## Biaxial strain in the (100) plane as a control on the density of Ba3Ti2SnO9 (P4/mmm)

At which biaxial strain in the (100) plane does the density of Ba3Ti2SnO9 (P4/mmm) come to 6.418 g/cm³, within 0.009 g/cm³? We answer this with r2SCAN+D3(BJ)-ATM calculations in the unnamed code. Runs are available at -1, -0.5, 0, +0.5 and +1 % and at no other setting.

Our first run uses 0 % and returns 6.503 g/cm³. It is known that stretching a crystal usually lowers its density. As the present result is too high, the search continues with +0.5 % and finds 6.460 g/cm³. A straight line through the two latest points meets the target near +0.99 %. At +1 %, the closest available setting, we obtain 6.417 g/cm³. The result lies within the tolerance, which ends the search after three runs.